Finding the biaxial strain in the (001) plane for a set volume per atom in BaS (rock salt)

The task is to find the biaxial strain in the (001) plane that brings the volume per atom of BaS (rock salt) to 31.794 Å³, within 0.050 Å³. Each run uses PET-OMAD-S in UPET. Runs are possible at -1, -0.5, 0, +0.5 and +1 % only.

At +1 %, the first calculation gives 32.475 Å³.

The value so far is too high. Since stretching a crystal usually gives it more volume, the search moves to +0.5 %, which gives 32.209 Å³.

The last two runs, joined by a straight line, point to about -0.28 %. The search takes -0.5 %, the nearest available, and obtains 31.680 Å³.

The runs at -0.5 % and +0.5 % enclose the target. A run at 0 %, between them, gives 31.941 Å³.

The settings -0.5 % and 0 % are neighbours, and the target of 31.794 Å³ lies between their results, but neither result falls within the tolerance. The closest is -0.5 %, with 31.680 Å³. A straight line between the two results reaches the target at about -0.28 %.